A search was made for the thickness of a film with (11-20) faces at which the electron affinity of MgZn3Te2S2 (P3m1) equals 3.01 eV to within 0.03 eV, using PBE as implemented in VASP 6.6.1. Calculations are available only at 4.2, 6.3, 8.3 and 10.4 Å, so the search is confined to these settings.

At 8.3 Å, the initial run yields 3.50 eV. Since the value exceeds the target and one run gives no indication of direction, the next calculation is placed at 6.3 Å, yielding 3.41 eV. The last step went in the right direction but not far enough, so the next calculation is made further on, at 4.2 Å. It gives 3.01 eV. This lies within the tolerance, and the search ended there.